## Identification of a crystal with a given maximum zone-centre phonon frequency without LO shift among crystals of four elements

This section searches 11 crystals of four elements for a maximum zone-centre phonon frequency without LO shift of 180.15 cm⁻¹ within 20.00 cm⁻¹, calculating one candidate at a time with PBEsol+D3(BJ) in GPAW.

The mean nearest-neighbour distance of each candidate is known from earlier calculations and is listed in the following table.

```
candidate    structure  mean nearest-neighbour distance (Å)
AlTlAsP            R3m                               2.4208
BeCdSeS           P3m1                               2.2606
Cs2InAgBr6       Fm-3m                               2.8994
Al2InBP4          P3m1                               2.2339
Li2Ga2TeSe3         C2                               2.4488
GaBSbP            P3m1                               2.1354
Ga4Te2SeS         P3m1                               2.4707
Al2Se2BrCl        Pmm2                               2.4470
AlInSbP           Pmm2                               2.4941
AlInAsP            R3m                               2.4479
KLiSnN2          P-4m2                               2.2229
```

Within crystals of four elements, those with a larger mean nearest-neighbour distance have in earlier results mostly shown a lower maximum zone-centre phonon frequency without LO shift. The next candidate is chosen with this in mind.

The search begins with BeCdSeS. Its maximum zone-centre phonon frequency without LO shift is 530.42 cm⁻¹.

Since the value is too high, the search moves to a larger mean nearest-neighbour distance and takes AlInSbP (2.4941 Å), which yields 389.73 cm⁻¹.

Joining the two most recent results by a straight line indicates a mean nearest-neighbour distance of about 2.8419 Å. Among those left, Cs2InAgBr6 (2.8994 Å) lies nearest and gives 187.74 cm⁻¹.

The crystal sought has thereby been found, after three runs in total.